Among 13 crystals of three elements, we want one with a band gap of 5.17 eV, accepting a deviation of up to 0.20 eV. The candidates are run one by one with PW91+SOC in GPAW 26.7.0. The crystal structures were relaxed beforehand with PBEsol, a different method from the one used for these values.

The mean atomic mass is already known for each candidate and is listed in the table below.

| candidate | structure | mean atomic mass (u) |
|---|---|---|
| NaSbF6 | Fm-3m | 32.34 |
| GaAlAs2 | P-4m2 | 61.64 |
| NaPF6 | Fm-3m | 20.99 |
| NaAsF6 | Fm-3m | 26.49 |
| HfVN2 | P-6m2 | 64.36 |
| TaNb3Se6 | Pm | 93.35 |
| Si4Ge3C | P-43m | 42.78 |
| HfWN2 | P-6m2 | 97.59 |
| Al4As3P | P-43m | 45.46 |
| InBN2 | P-4m2 | 38.41 |
| Al4AsP3 | P-43m | 34.47 |
| Al2AsP | P-4m2 | 39.96 |
| GaInN2 | P-4m2 | 53.14 |

A useful guide comes from earlier results for crystals of three elements: where the mean atomic mass is higher, the band gap is mostly smaller.

Our first calculation was for InBN2. Its band gap is 0.81 eV.

Since the value is too low, we picked NaPF6, which has a lower mean atomic mass of 20.99 u. The result is 7.23 eV.

Drawing a straight line through the last two results, we expect the target at a mean atomic mass of roughly 26.58 u. NaAsF6, with 26.49 u, is the nearest remaining candidate and gives 4.98 eV.

This is within the tolerance, so this crystal is the one sought.